### Choosing the biaxial strain in the (001) plane for a set mean nearest-neighbour distance in SiC (rock salt)

The task is to find the biaxial strain in the (001) plane at which SiC (rock salt) has a mean nearest-neighbour distance of 1.9956 Å, within 0.0020 Å. The calculations use PBEsol in SIESTA. The available settings are limited to 0, +1, +2 and +3 %.

A first calculation at 0 % yields 2.0239 Å. The first run used a setting at one end of the range. Its value was too high. Only settings on one side remain. The next run uses +1 %. It gives 2.0091 Å. A straight line through the last two runs reaches the target near +1.9 %. The nearest available setting is +2 %, which gives 1.9964 Å. The result is close enough to the target. No further runs are needed.

All runs are listed below in the order they were made.

| strain (%) | mean nearest-neighbour distance (Å) |
|---|---|
| 0 | 2.0239 |
| 1 | 2.0091 |
| 2 | 1.9964 |